The task: find, among 9 crystals with the fluorite structure, a crystal whose bulk modulus is 220 GPa, within 9 GPa. Each candidate gets its own r2SCAN calculation in VASP 6.6.1.

The table lists the mean nearest-neighbour distance of every candidate, taken from earlier calculations.

```
candidate  mean nearest-neighbour distance (Å)
SrCl2                                   3.0282
SnO2                                    2.1977
NiCu2                                   2.3431
PtSi2                                   2.4961
BaCl2                                   3.1928
TiO2                                    2.0788
YH2                                     2.2509
ZrO2                                    2.2040
CaCl2                                   2.9032
```

Earlier results for crystals with the fluorite structure show that those with a larger mean nearest-neighbour distance mostly have a lower bulk modulus. We use this to guide the choice.

Our first choice, SrCl2, yields 37 GPa.

That is too low, so we turn to a crystal with a smaller mean nearest-neighbour distance: YH2, with 2.2509 Å. It gives 86 GPa.

Since the value lies below the target, we move to a smaller mean nearest-neighbour distance and take SnO2, at 2.1977 Å. It yields 226 GPa.

With this crystal the search is complete after three runs, since it is the one we are looking for.